Finding the strain along [001] under uniaxial stress at which KBa4Sb3O (I4/mcm) reaches a given volume per atom

Problem: find the strain along [001] under uniaxial stress for which the volume per atom of KBa4Sb3O (I4/mcm) equals 36.25 Å³ within a tolerance of 0.03 Å³. Calculations use MACE-MPA-0 in MACE 0.3.16. Consider only -1, 0, +1 and +2 %, since runs at any other setting are not possible here.

Start with 0 %. The result is 36.43 Å³. With the value too high, the next setting is chosen on the side indicated by the fact that stretching a crystal usually gives it more volume. This is -1 %, and the result is 36.26 Å³. The value is accepted. In total, two runs were made.